## Screening crystals of space group R-3m by maximum atomic spin moment

To find a crystal with a maximum atomic spin moment of 1.494 μB (within 0.080 μB) among 13 crystals of space group R-3m, I ran vdW-DF-cx calculations in SIESTA, one candidate after another. The structures had already been relaxed with PBEsol before any of these calculations.

For each candidate, the density of states near the Fermi level is known from earlier work, and I've listed it below.

```
candidate   DOS within 0.2 eV of the Fermi level (states/eV per atom)
Mn2GaInNi4                                                       0.66
Fe2NiRu                                                          1.20
Co3Rh                                                            1.39
Co3Au3Sn2                                                        0.94
Mn2GaTlNi4                                                       0.64
CoCu                                                             1.03
Mn2GaCdNi4                                                       0.74
Fe2CoNi                                                          1.41
CoRh                                                             1.60
Co3Ru                                                            1.35
Fe2NiPt                                                          0.88
CoRu                                                             1.39
Fe2NiCu                                                          0.86
```

Earlier results for crystals of space group R-3m show that those with a higher density of states near the Fermi level mostly have a smaller maximum atomic spin moment, and I used that to guide the choice.

For Fe2NiPt, the first candidate, the maximum atomic spin moment came out as 2.690 μB. With the result too high, I turned to Co3Ru, which has a higher density of states near the Fermi level (1.35 states/eV per atom), and obtained 1.555 μB. This crystal fits the target, so no further candidates needed checking.